# Which of the crystals of space group Imm2 meets the minimum direct gap target

Among 8 crystals of space group Imm2, one with a minimum direct gap of 0.29 eV, within 0.05 eV, is sought. Each candidate gets its own r2SCAN+D4 calculation in VASP 6.6.1. Before these runs, all structures were relaxed using r2SCAN.

The table gives the mean atomic mass of each candidate, known in advance.

| candidate | mean atomic mass (u) |
|---|---|
| Zn5Te2Se3 | 81.90 |
| AlGa4As4P | 63.65 |
| AlGa2As3 | 65.20 |
| Ga2In3P5 | 63.88 |
| AlGaCu2O4 | 35.97 |
| Ga3Sb2As | 87.94 |
| Ga2In3As5 | 85.85 |
| AlIn2SbP2 | 73.39 |

The choice follows earlier results for crystals of space group Imm2: those with a higher mean atomic mass mostly have a smaller minimum direct gap.

Starting with AlIn2SbP2: 0.69 eV. The value lies above the target. A higher mean atomic mass is called for, and Ga2In3As5, at 85.85 u, gives 0.26 eV. Close enough to 0.29 eV, so this crystal is the one looked for.